**Finding the biaxial strain in the (001) plane that gives CdTe (zinc blende) the minimum direct gap we want**

For CdTe (zinc blende), we look for the biaxial strain in the (001) plane that brings the minimum direct gap to 1.62 eV, within 0.01 eV. Each run uses B3LYP in PySCF. The structures we start from come out of an earlier relaxation with PBEsol, not with the method used here. The settings we can actually compute are 0, +1, +2 and +3 %, and that is the full list.

At 0 %, our first calculation gives 1.86 eV.

Starting at an end of the range, we get a value that is too high. That leaves one direction to search in. +2 % comes next and gives 1.70 eV.

We take a linear estimate through the last two runs: about +3.0 %. The nearest available setting, +3 %, gives 1.62 eV.

That falls inside the tolerance around the target, and we are done after three runs.